Screening films with (11-20) faces by surface energy

This entry searches 10 films with (11-20) faces for one with a surface energy of 0.31 J/m², allowing 0.05 J/m². I calculate candidates in turn with PBEsol, using GPAW 26.7.0. The mean nearest-neighbour distance of each candidate is known from earlier calculations and is listed below.

| candidate | crystal structure | film | mean nearest-neighbour distance (Å) |
|---|---|---|---|
| LiInTe2(11-20) | P3m1 | 4.5 Å | 2.678 |
| Cd2SnTeSe2(11-20) | P3m1 | 6.3 Å | 2.728 |
| Cs2O(11-20) | R-3m | 6.2 Å | 2.617 |
| In2PN(11-20) | P3m1 | 3.8 Å | 2.152 |
| SrZn2P2(11-20) | P-3m1 | 4.0 Å | 2.462 |
| Al2InP3(11-20) | P3m1 | 5.9 Å | 2.373 |
| Bi(11-20) | R-3m | 4.5 Å | 3.022 |
| Ge2SnSe2S(11-20) | P3m1 | 7.9 Å | 2.542 |
| WP(11-20) | WC type | 11.3 Å | 2.424 |
| InAlN2(11-20) | P3m1 | 9.9 Å | 1.925 |

The choice is guided by earlier results for films with (11-20) faces. In these, crystals with a larger mean nearest-neighbour distance mostly have a lower surface energy.

The first candidate is Cd2SnTeSe2(11-20), and its surface energy comes out as 0.54 J/m².

The result is above the target. I turn to a crystal with a larger mean nearest-neighbour distance, Bi(11-20) (3.022 Å), which gives 0.33 J/m².

The search is complete after two runs, since this crystal is the one that was looked for.